Among 13 crystals that contain gallium, we look for one with a minimum direct gap of 5.826 eV, within 0.100 eV. Each candidate is calculated in turn, using PBE0@PBE in GPAW. Before these calculations, the structures were relaxed using PBEsol, which is not the method used for the values here. We already have the mean atomic mass for all candidates. These values are listed here.

| candidate | mean atomic mass (u) |
|---|---|
| AlGa2AsP2 (Imm2) | 51 |
| Ga2O3 (Cmcm) | 37 |
| Mg2Al3GaO8 (Cm) | 23 |
| Ga2AsP (F-43m) | 61 |
| Ga2PbO4 (Cc) | 59 |
| AlGa4As5 (I-4) | 68 |
| Ga4SbAsP2 (Cm) | 67 |
| GaIn2P3 (I-4m2) | 65 |
| Y2GaN3 (I4/mmm) | 48 |
| AlGa3P4 (Amm2) | 45 |
| AlGaIn2O6 (R3) | 42 |
| Y3AlGa2N6 (Cm) | 43 |
| GaAlN2 (R-3m) | 31 |

We choose with a rule drawn from earlier results for crystals that contain gallium: a higher mean atomic mass mostly means a smaller minimum direct gap.

For the first candidate, Y2GaN3, the calculation gives 2.601 eV. That is too low, so next we take a crystal with a lower mean atomic mass: Mg2Al3GaO8, whose mean atomic mass is 23 u. It gives 5.845 eV. This is the crystal we were looking for, and the search ends here.